The search covers 12 films that contain sulfur for an electron affinity of 4.37 eV, within 0.10 eV. Each candidate is run separately with PBE in GPAW. Structures come from an earlier relaxation with PBEsol. Each candidate's band gap, taken from earlier calculations:

```
candidate           crystal structure                     film  band gap (eV)
GaInS3(10-10)                     R32                    7.4 Å          1.485
SrS(110)                            –   8 Å, Sr at the surface          2.270
Pb2SeS(11-20)                    P3m1                   10.1 Å          1.528
NaSnS2(11-20)                    R-3m                    7.7 Å          1.175
PbS(110)                    rock salt                    4.2 Å          1.747
MgCdS2(110)                    P4/mmm                   15.9 Å          0.322
Zn5SeS4(010)                       Cm                    5.7 Å          2.343
K2HfSb2S6(10-10)                  P-3                   11.7 Å          1.526
ZrTiS4(010)                    P2_1/m                    7.3 Å          0.969
CdHgTeS(11-20)                   P3m1                    8.7 Å          1.123
ScAl5SeC3S2(10-10)                  –  10 Å, Sc at the surface          1.496
CdS(110)                  zinc blende                   10.3 Å          1.603
```

For films that contain sulfur, earlier results suggest that the electron affinity is mostly smaller where the band gap is larger, so the choice follows the band gap.

The search starts with ZrTiS4(010), which gives 5.02 eV. The result is too high. Next comes NaSnS2(11-20), whose band gap is larger (1.175 eV). It gives 3.69 eV. A straight line through the last two results puts the target at a band gap of about 1.070 eV. Of those left, CdHgTeS(11-20) comes nearest (1.123 eV) and gives 4.35 eV. This crystal fits the target, so the search stops here.